I looked for the share of Ag replaced by Li that gives AgCl (rock salt) a mean nearest-neighbour distance of 2.69 Å, allowing 0.01 Å either way. The calculations use r2SCAN+D3(BJ) in VASP. The available runs cover 0, 25, 50, 75 and 100 % and nothing in between.

Starting at 100 %, I obtain 2.53 Å. My first run used a setting at one end of the available range, and the value came out too low. That left only the settings on one side. I ran 50 % next, and it gave 2.69 Å. This result meets the target within the tolerance, and two runs were enough.